**Search of crystals that contain rhodium for a target net spin moment per atom**

Objective: identify which of 9 crystals that contain rhodium has a net spin moment per atom of 1.49 μB, within 0.03 μB. The net spin moment per atom is calculated with vdW-DF-cx in SIESTA, one candidate at a time. Structures: relaxed in advance with PBEsol, not with the method used for these values. Candidate densities of states near the Fermi level from earlier calculations are tabulated below.

```
candidate         DOS within 0.2 eV of the Fermi level (states/eV per atom)
CoRh (R-3m)                                                             1.6
CoRh (CsCl type)                                                        1.7
CoRh (WC type)                                                          1.4
Sr2RhO4 (I4/mmm)                                                        0.6
Co3Rh (R-3m)                                                            1.4
CoRh (C2/m)                                                             1.7
Co2RhRu (P3m1)                                                          1.1
Co2RhMo (P3m1)                                                          1.1
Co2NiRh (P3m1)                                                          1.2
```

Earlier results for crystals that contain rhodium show that a higher density of states near the Fermi level mostly goes with a larger net spin moment per atom. This guides the choice among crystals that contain rhodium.

CoRh (WC type) is calculated first. Its net spin moment per atom is 1.08 μB. The last value is too low. Moving to a higher density of states near the Fermi level, the next candidate is CoRh (CsCl type), with 1.7 states/eV per atom. It gives 1.48 μB. This is the crystal sought, and the search ends.